We ask what pressure brings the minimum direct gap of AlS (P6_3/mmc) to 3.271 eV, allowing a deviation of 0.020 eV. The answer is sought through calculations with DD-RSH-CAM in VASP. Before these calculations were made, the structures had been relaxed with a different method, HSE06+D3. At our disposal are runs at the settings 0, 1.5, 3 and 6 GPa and at no others, and it is within this set that the answer has to be found.

The first run, at 0 GPa, gives 3.723 eV. The search began at an end of the available settings, where the result proved too high. With every remaining option on the opposite side, the natural next step was 1.5 GPa, and it produced 3.546 eV. A linear estimate from the last two results places the target at about 3.8 GPa, so the next run is made at 3 GPa, the closest setting available, and gives 3.438 eV. A straight line through the last two runs reaches the target at about 5.3 GPa. The nearest available setting is 6 GPa, which gives 3.279 eV. The value is within the tolerance, so the search stops at this point.